For Sc2CO (R-3m), I searched for the biaxial strain in the (0001) plane that brings the volume per atom to 12.20 Å³ ± 0.02 Å³. All runs used r2SCAN in VASP. In this setup, runs are possible only at -0.8, 0, +0.8 and +1.6 %.

The first run, at -0.8 %, gave 11.90 Å³.

The last value was too low. Because stretching a crystal usually gives it more volume, I chose 0 % for the next run, and it gave 12.05 Å³.

A straight line through the last two runs reaches the target at about +0.80 %. The nearest available setting is +0.8 %, which gave 12.20 Å³.

The result lies within the tolerance of the target, so no further runs are needed.